For Cu2ZnSnS4 (I-4) we search for the biaxial strain in the (110) plane that gives a volume per atom of 20.33 Å³ within 0.04 Å³. Each run is an r2SCAN calculation in VASP. Calculations can be done at 0, +0.8, +1.6 and +2.4 %, and at no other setting.

Starting point: 0 %, which gives 19.81 Å³. Our last value was too low, and since stretching a crystal usually gives it more volume, we know where to look next. The run at +0.8 % gives 20.01 Å³.

A straight line through the last two runs reaches the target at about +2.08 %. The nearest setting we can use is +2.4 %, and it gives 20.41 Å³. Since the results at +0.8 % and +2.4 % bracket the target, we pick +1.6 %, which lies between them, and get 20.20 Å³. We stop here with no setting that works. The results for +1.6 % and +2.4 % lie on either side of 20.33 Å³, and these two settings are next to each other, so there is nothing in between to try. Neither is within the tolerance. The closest is +2.4 %, giving 20.41 Å³, and a straight line between the two results crosses the target at about +2.10 %.